Target: a minimum direct gap of 2.722 eV, within 0.100 eV. Candidates: 13 crystals that contain aluminium. Method: PBE+D3 in ABINIT, one crystal per run. The structures used here were first relaxed with PBEsol. The tabulated values were then calculated on those fixed structures. The candidates and their known mean atomic mass are listed below.

| candidate | structure | mean atomic mass (u) |
|---|---|---|
| AlGaInSb3 | Imm2 | 96.1 |
| AlP | wurtzite | 29.0 |
| AlGaO3 | R3m | 28.9 |
| Al5SbAs4 | R3m | 55.6 |
| GaAlP2 | Pmc2_1 | 39.7 |
| LaAlO3 | cubic perovskite | 42.8 |
| Al3AsP2 | Imm2 | 36.3 |
| AlInP2 | Pmc2_1 | 50.9 |
| Al5As4P | R3m | 46.6 |
| InAlN2 | Pmc2_1 | 42.5 |
| K2Al2Sb2O7 | P-3m1 | 37.5 |
| AlIn2N3 | P-3m1 | 49.8 |
| InAlSb2 | Pmc2_1 | 96.3 |

Among crystals that contain aluminium, a higher mean atomic mass has mostly gone with a smaller minimum direct gap in earlier results, and this guides which candidate to try next. We start with Al5As4P. It gives 2.033 eV. Since the value is too low, the next choice is AlP, whose mean atomic mass of 29.0 u is lower. It yields 2.411 eV. Too low. We move to a crystal with a lower mean atomic mass, namely AlGaO3 (28.9 u), which gives 2.735 eV. This crystal meets the target of 2.722 eV within the tolerance, so it is the one we were looking for, found after three runs.